**Locating the share of Pb replaced by Hf at which PbO2 (rutile) attains a required mean nearest-neighbour distance**

This section describes a search for the share of Pb replaced by Hf at which the calculated mean nearest-neighbour distance of PbO2 (rutile) equals 2.086 Å within 0.002 Å. All runs used r2SCAN as implemented in the unnamed plane-wave code. Runs are available at 0, 25, 75 and 100 % and at no other settings.

Starting at 0 %, we obtain 2.167 Å. Since the first run was made at an extreme setting and the value obtained was too high, the remaining settings all lie on one side. Of these, 75 % is the next, and it gives 2.092 Å. This moves towards the target but does not reach it. Continuing in the same direction to 100 % yields 2.087 Å. This meets the target within the tolerance, and the search is therefore complete.